Finding which of the 9 crystals of space group Pmc2_1 has a bulk modulus of 118.77 GPa, within 3.00 GPa, meant calculating the candidates one after the other, which I did with PET-OMAD-S in UPET. The table below lists the formation energy of each candidate, taken from earlier calculations.

```
candidate     formation energy (eV/atom)
PtIrSi2                          −0.7704
Zn3MoN4                          −0.1714
Zr2WMoSi4Ge4                     −0.3452
MoSiGe                           −0.3923
VPt2Si3                          −0.6826
TiPdSi2                          −0.5584
Al2SbAs                          −0.2551
TaPt2Si                          −0.6518
PdPtSi2                          −0.6816
```

Since earlier results for crystals of space group Pmc2_1 show that a higher formation energy mostly comes with a lower bulk modulus, I let this guide the choice.

The search began with TaPt2Si, at 201.28 GPa. This was too high, which called for a higher formation energy. I chose Zr2WMoSi4Ge4 at −0.3452 eV/atom, and the result was 150.92 GPa. That is too high, so next I took a crystal with a higher formation energy: Zn3MoN4, whose formation energy is −0.1714 eV/atom. It gave 118.27 GPa. That makes this crystal the one being looked for, and the search stops here.